Search over biaxial strain in the (100) plane for a target in-plane stress of In2AsP (P-4m2)

This section finds the biaxial strain in the (100) plane giving In2AsP (P-4m2) an in-plane stress of 2.2 GPa, within 0.2 GPa, using LDA calculations in VASP. No runs are provided outside the set -2, -1, +1 and +2 %.

The first run, at −2 %, gives −2.6 GPa. +1 % is chosen next. The value so far is too low, and more stretching needs more tensile stress. The run with +1 % gives 1.2 GPa. The last two runs, joined by a straight line, give an estimate of +1.8 %. At +2 %, the nearest setting available, the result is 2.3 GPa. This value meets the target within the tolerance, and the search is finished after three runs.